Which of 14 crystals that contain zirconium has a formation energy of −1.70 eV/atom, within 0.10 eV/atom? We calculate the formation energy candidate by candidate with HSE06 in the unnamed code. Earlier calculations give the mean nearest-neighbour distance for every candidate, as the following table shows.

```
candidate              mean nearest-neighbour distance (Å)
ZrInNi2 (P6_3/mmc)                                    2.60
ZrCu2 (Cmcm)                                          2.62
ZrTa2NbSi2 (Fmm2)                                     2.63
Zr4CN3 (I4/mmm)                                       2.28
ZrSn2 (Cmcm)                                          2.96
ZrTi2C3 (Immm)                                        2.18
Zr4Ti4Ag3Au (I4mm)                                    2.84
Mg2ZrTi3O10 (Cm)                                      1.91
BaSrZrPdO6 (F-43m)                                    2.16
Zr3Mn3Ir3Si2Ge (Imm2)                                 2.64
Ba3Zr2PbO9 (P-3m1)                                    2.27
ZrHf2SiC4 (P3m1)                                      2.05
ZrTiC2 (P-3m1)                                        2.25
ZrTiVN3 (Imm2)                                        2.10
```

Among crystals that contain zirconium, a larger mean nearest-neighbour distance mostly goes with a higher formation energy, according to earlier results. We use this to pick the next candidate.

1. For Zr4Ti4Ag3Au, the first candidate, we obtain a formation energy of −0.13 eV/atom.
2. The result lies above the target. We move to a smaller mean nearest-neighbour distance and choose Zr4CN3 (2.28 Å), which yields −1.69 eV/atom.

With its value inside the tolerance around the target of −1.70 eV/atom, this crystal completes the search after two runs.